We want to know the pressure at which HfAl (Cmcm) has a lattice parameter c of 4.226 Å, to within 0.008 Å. The runs below were done with r2SCAN in GPAW. Keep in mind that runs exist for 0, 5, 10, 15 and 20 GPa only.

A first calculation at 20 GPa yields 4.115 Å. Given that the value is too low and that pressure usually shortens the lattice parameters, the appropriate next setting is 15 GPa. It yields 4.149 Å. From a linear estimate based on the last two runs, the target should lie at about 3.7 GPa. Running at 5 GPa, the closest available setting, gives 4.227 Å. This meets the target within the tolerance. In total the search took three runs.